# Finding a crystal with a given band gap among crystals that contain germanium

The search covers 11 crystals that contain germanium. Sought: a band gap of 1.23 eV within 0.20 eV, calculated with PBEsol0 in VASP, one candidate per run. Before these calculations, each structure was relaxed with PBEsol.

Candidates with their known mean atomic mass:

```
candidate            mean atomic mass (u)
TiGe2SnO6 (P4/mmm)                   40.8
Ge2SnO6 (C2)                         40.0
Si3GeP4SeO (P1)                      37.6
Cs2GeSnBr6 (P4/mmm)                  93.7
Ge3N4 (P6_3/m)                       39.1
NaGe2N3 (Cmc2_1)                     35.0
NaLiGe4N6 (Cm)                       33.7
SiGeO4 (P2_1)                        27.5
Si10GeSn (Pm)                        39.3
Ge3Sb4 (P31c)                       100.7
GeSiC2 (P-4m2)                       31.2
```

Among crystals that contain germanium, those with a higher mean atomic mass have mostly had a smaller band gap in earlier results. The choice follows this trend.

First run on NaGe2N3: 4.71 eV. The result is too high. The next candidate is Cs2GeSnBr6, with a higher mean atomic mass of 93.7 u. It gives 1.20 eV. This crystal is the one sought. Search complete.